Here we search for one setting. What biaxial strain in its plane brings the work function of WMoTe4 (single layer) to 4.40 eV? We accept any result within 0.01 eV. The runs use VASP with PBEsol. Our choice is limited to -1.5, -0.75, 0, +0.75 and +1.5 %. Any other setting is outside what we can compute.

Run one, at +1.5 %, gives 4.57 eV. We started at the extreme setting. The value was too high. So we can only move in one direction, and 0 % comes next. It gives 4.46 eV. Draw a straight line through the last two runs. It reaches the target at about -0.82 %. The nearest available setting is -0.75 %. It gives 4.40 eV. That meets the tolerance. No further runs are needed.